For Zr3TiO8 (I-42m), the aim is a volume per atom of 11.10 Å³, within 0.02 Å³, and the biaxial strain in the (001) plane needed for it is sought through calculations with r2SCAN in VASP. Runs could be performed at -0.8, 0, +0.8 and +1.6 % and at no other settings.

The search begins at −0.8 %, which gives 10.98 Å³. Here the value was too low, and stretching a crystal usually gives it more volume. The next setting chosen on that basis was 0 %, giving 11.09 Å³. The result falls within the tolerance, which concluded the search.